**Finding the thickness of a film with (10-10) faces that gives ZnSe (wurtzite) a target electron affinity**

Using PBEsol+D3(BJ) as run in GPAW, calculations are performed for ZnSe (wurtzite) at several values of the thickness of a film with (10-10) faces until its electron affinity lies within 0.040 eV of 4.035 eV. All structures entering these calculations had previously been relaxed with r2SCAN. It should be kept in mind that the runs are restricted to the settings 3.5, 7, 10.5 and 14 Å.

The first calculation, at 3.5 Å, gives 3.230 eV.

The search began at one of the two extreme settings, and the value obtained there was too low. This leaves only the settings on a single side as options, and 10.5 Å was run next. It gave 4.015 eV. The value now agrees with the target of 4.035 eV within the tolerance, and the search is complete after two runs.